The aim here is to find the pressure at which NbN (NiAs type) has a Fermi velocity of 4.693 ×10⁵ m/s, within 0.020 ×10⁵ m/s. The Fermi velocity was calculated with PBE in VASP. Only the settings 0, 5, 10, 15 and 20 GPa are accessible in these calculations.

The search begins at 15 GPa, with a result of 4.805 ×10⁵ m/s. The result is too high, but with only one point the direction of change is unknown. A second run at 5 GPa gives 4.602 ×10⁵ m/s. The linear estimate based on the last two runs is about 9.5 GPa. At 10 GPa, the nearest setting available, the result is 4.706 ×10⁵ m/s. The result falls within the tolerance, which completes the search after three runs.